**The energy above the undeformed crystal of SrTiO3 (cubic perovskite) as a function of uniaxial strain along z**

For SrTiO3 (cubic perovskite), we seek the uniaxial strain along z at which the energy above the undeformed crystal comes to 1.5 meV/atom within 0.6 meV/atom, using PBEsol calculations in the unnamed code. Calculations are available only at -3, -2.4, -1.8, -1.2 and -0.6 %, so the answer must be chosen from these settings.

The search begins at -2.4 % with a value of 8.1 meV/atom. Because the energy rises as the crystal is deformed further, a value that is too high calls for a move to -1.2 %. That setting gives 1.9 meV/atom. With this result inside the tolerance, the search stops.